Which of 12 crystals that contain cadmium has a band gap of 0.342 eV, within 0.040 eV? We calculate the band gap one candidate at a time with LDA in SIESTA 5.4.2. All crystals entered the calculations in structures previously relaxed with HSE06. The following table gives the known mean atomic mass for all candidates.

\begin{tabular}{lr}
\hline
candidate & mean atomic mass (u) \\
\hline
ZnGa2CdCu2S6 (P1) & 53.06 \\
ZnCdCu4Sn2S8 (C2) & 57.87 \\
AlCdNO (Pmc2\_1) & 42.35 \\
HfCdO3 (R-3) & 67.78 \\
CdPb4Te5 (C2/m) & 157.92 \\
ZnCd5Se6 (C2) & 91.77 \\
CdSe (P6\_222) & 95.69 \\
CdSn4Se5 (I4/m) & 98.21 \\
Zn2CdSe3 (I2\_12\_12\_1) & 80.01 \\
CdCu2SiTe4 (I-42m) & 97.25 \\
CdS (P3m1) & 72.23 \\
CdGeP2 (I-42d) & 61.75 \\
\hline
\end{tabular}

Among crystals that contain cadmium, a higher mean atomic mass has mostly gone with a smaller band gap in earlier results, and the search uses this as a guide.

The calculation for AlCdNO, the first candidate, yields a band gap of 0.800 eV. This is too high, so the next candidate has a higher mean atomic mass: CdGeP2, with 61.75 u. It gives 0.716 eV. From the last two results, a linear estimate points to a mean atomic mass of roughly 148.13 u. Among those left, CdPb4Te5 is closest with 157.92 u. It returns 0.260 eV. The value is short of the target, so we pick CdCu2SiTe4, whose mean atomic mass is lower at 97.25 u. The calculation gives 0.348 eV. This crystal falls within the tolerance and is therefore the match. The search took four runs.